Screening crystals of space group R32 for a target formation energy

Task: find which of 13 crystals of space group R32 has a formation energy of −2.051 eV/atom, within 0.090 eV/atom. Formation energy is calculated one candidate at a time with PBEsol in GPAW. The candidates and their mean nearest-neighbour distances, from earlier calculations:

| candidate | mean nearest-neighbour distance (Å) |
|---|---|
| LaFe2BiO6 | 2.037 |
| CaAl2SnO6 | 1.941 |
| Ag5As | 2.856 |
| Pb5P | 3.346 |
| Au5As | 2.894 |
| Al2SnPbO6 | 1.978 |
| Cu5As | 2.561 |
| Ta5Mo3 | 2.639 |
| W2MoN3 | 2.169 |
| CaZrCo2O6 | 1.938 |
| Cu2Pt | 2.618 |
| YAlSe3 | 2.626 |
| Nb3Pt2Mo3 | 2.590 |

For crystals of space group R32, earlier results link a larger mean nearest-neighbour distance to a higher formation energy in most cases. This trend guides which candidate comes next.

The search starts with Cu2Pt: formation energy is −0.082 eV/atom.

To bring the value down, CaZrCo2O6 (mean nearest-neighbour distance 1.938 Å, so smaller) is tried: −2.088 eV/atom.

The result lies within the tolerance, so the search stops at this crystal.